The question here is which thickness of a film with (11-20) faces brings the band gap of CuH (wurtzite) to 0.747 eV, within 0.004 eV. We answer it with LDA calculations in VASP 6.6.1. Before these calculations, the structures had been relaxed with PBEsol. Only 4.2, 5.7, 7.1 and 8.5 Å are available as settings for the runs.

At 8.5 Å, the first calculation comes out at 0.724 eV. The opening run sat at one end of the range of settings, and its value was too low. With only one direction left to explore, we move to 7.1 Å, which produces 0.749 eV. That is within the tolerance, so the search ends here after two runs.